# Biaxial strain in the (001) plane as a means of setting the mean nearest-neighbour distance of PtIrGe2 (Pmn2_1)

Calculations with r2SCAN, run in VASP, are used to locate the biaxial strain in the (001) plane at which the mean nearest-neighbour distance of PtIrGe2 (Pmn2_1) comes to 2.4693 Å, with a tolerance of 0.0007 Å. Calculations are available at -1.6, -0.8, 0, +0.8 and +1.6 % and at no other settings.

At 0 %, the starting point, the result is 2.4726 Å.

With the current result too high, the next step follows from the fact that stretching a crystal usually moves its atoms apart. That step is -0.8 %, and its value is 2.4694 Å.

This lies within the tolerance of the target, and the search ends after two runs.